### Crystals of four elements screened for maximum zone-centre phonon frequency without LO shift

The task is to find, among 9 crystals of four elements, one with a maximum zone-centre phonon frequency without LO shift of 712 cm⁻¹, within 10 cm⁻¹. Candidates are calculated one by one with MACE-MPA-0 in MACE.

For each candidate, the mean nearest-neighbour distance is known from earlier calculations. The table shows these values.

```
candidate          mean nearest-neighbour distance (Å)
CaSn2PbO6 (Pmm2)                                 2.133
AlGa2In3Sb6 (Cm)                                 2.743
LuY2ScO6 (P3m1)                                  2.213
YVNi2Sn2 (R3m)                                   2.526
NiPt2IrSi4 (Pm)                                  2.384
CeTi2Si2Sb (P4mm)                                2.736
Al6As3P2N (P31m)                                 2.218
ZrPtGe3S7 (I4mm)                                 2.403
Zr3Al2MoN2 (P3m1)                                2.384
```

Among crystals of four elements, those with a larger mean nearest-neighbour distance mostly have a lower maximum zone-centre phonon frequency without LO shift. We use this trend to choose the next candidate.

First comes YVNi2Sn2. The calculated maximum zone-centre phonon frequency without LO shift is 244 cm⁻¹. Too low. Next comes LuY2ScO6, whose mean nearest-neighbour distance is smaller at 2.213 Å. Its result is 624 cm⁻¹. A straight line through the two latest results hits the target at a mean nearest-neighbour distance of roughly 2.141 Å. The best match left is CaSn2PbO6 with 2.133 Å. Its value is 716 cm⁻¹. This crystal is the one we were looking for. The search ends after three runs.